# Control of lattice parameter c in Ba2SrTi3O9 (Cmmm) by pressure

Calculations with r2SCAN in VASP are used to find the pressure that brings the lattice parameter c of Ba2SrTi3O9 (Cmmm) to 3.94 Å within 0.01 Å. Only the following settings can be evaluated: 0, 4, 8, 12 and 16 GPa.

A first calculation at 0 GPa yields 3.97 Å. With the result too high, the next setting is chosen on the side indicated by physics: pressure usually shortens the lattice parameters. The run at 4 GPa returns 3.94 Å. The result agrees with the target of 3.94 Å within the tolerance, so no further runs are needed.